Which of 10 crystals that contain oxygen has an effective electron mass of 0.569 mₑ, within 0.020 mₑ? I calculate the effective electron mass with LDA in VASP, one candidate at a time. For the structures, I used the result of a relaxation with PBE done before these runs. Earlier calculations provide the minimum direct gap for all candidates, as follows.

| candidate | structure | minimum direct gap (eV) |
|---|---|---|
| Sn3Se2O4 | C2 | 0.736 |
| Ba2CaTi3O9 | P4/mmm | 1.914 |
| Sr2TaInO6 | P4/mmm | 2.221 |
| ZrTiSn2O6 | Pmm2 | 1.553 |
| SrCaSn2O6 | P4/mmm | 2.062 |
| BaTiO3 | cubic perovskite | 1.773 |
| Sr3Ti2SnO9 | P4/mmm | 2.098 |
| Sr2ZrPbO6 | P4mm | 1.044 |
| Sr3HfTi2O9 | P4/mmm | 1.970 |
| HfS2O6 | Pa-3 | 3.863 |

For crystals that contain oxygen, earlier results link a larger minimum direct gap to a larger effective electron mass in most cases. I pick candidates with this in mind.

The first candidate is Sr2ZrPbO6, with an effective electron mass of 0.234 mₑ.

Below the target. A crystal with a larger minimum direct gap comes next, Sr3Ti2SnO9 with 2.098 eV, giving 0.608 mₑ.

A linear estimate from the last two results gives a minimum direct gap of roughly 1.988 eV. The closest remaining candidate is Sr3HfTi2O9 (1.970 eV), which yields 0.614 mₑ.

The rule of thumb fails for Sr3HfTi2O9: its result is further from the target. So the minimum direct gap does not settle it, and I keep searching. Since the value was above the target, BaTiO3 was tried next, with a smaller minimum direct gap of 1.773 eV. The result was 0.572 mₑ.

The result lies within the tolerance, so this crystal is the one sought.